### Finding the strain along [100] under uniaxial stress that gives SiGeO4 (Cmmm) its target transverse strain

For SiGeO4 (Cmmm), we are looking for the strain along [100] under uniaxial stress that gives a transverse strain of −0.16 % within 0.02 %. Each run is a PBE+D3 calculation in CP2K. Runs are only possible at -1.6, -0.8, +0.8 and +1.6 %.

At −1.6 %, the starting point, the result is 0.19 %. So far the result is too high. Since a crystal that is stretched in one direction usually shrinks across it, we moved to +0.8 % next, and that gave −0.08 %. A straight line through the last two runs reaches the target at about +1.51 %. The nearest setting we can use is +1.6 %, which gives −0.16 %. That is within the tolerance, so the search ends here after three runs.